# Dependence of the lattice parameter c of CuSiSb2 (P4/mmm) on pressure

Using PBEsol in GPAW, we search for the pressure at which CuSiSb2 (P4/mmm) has a lattice parameter c of 7.13 Å, to within 0.01 Å. Calculations are available only at 0, 2, 4 and 6 GPa.

We begin at 0 GPa, which gives 7.30 Å. It is known that pressure usually shortens the lattice parameters. As the result was too high, the search moved to 2 GPa and obtained 7.24 Å. Drawing a straight line through the last two results gives about 5.7 GPa for the target. At 6 GPa, the nearest setting available, the result is 7.13 Å. This result lies within the tolerance, which ends the search after three runs.